Tuning the density of NaLaTi2O6 (P4/mmm) by biaxial strain in the (100) plane

For NaLaTi2O6 (P4/mmm) I looked for the biaxial strain in the (100) plane that gives a density of 4.942 g/cm³, accepting a deviation of up to 0.010 g/cm³. The calculations were done with PET-OMAD-S in UPET. The settings open to me are -2, -1, 0, +1 and +2 %. Nothing in between can be run.

A first calculation at 0 % yields 5.049 g/cm³. The value so far is too high. Since stretching a crystal usually lowers its density, I moved to +1 %, which gave 4.973 g/cm³. That step went the right way but not far enough, so I moved on to +2 %. It gives 4.901 g/cm³. I have to report that none of the settings fits. +1 % and +2 % are neighbours and bracket 4.942 g/cm³, but both are outside tolerance. Of the two, +1 % is closer at 4.973 g/cm³. A linear estimate between them gives about +1.4 %.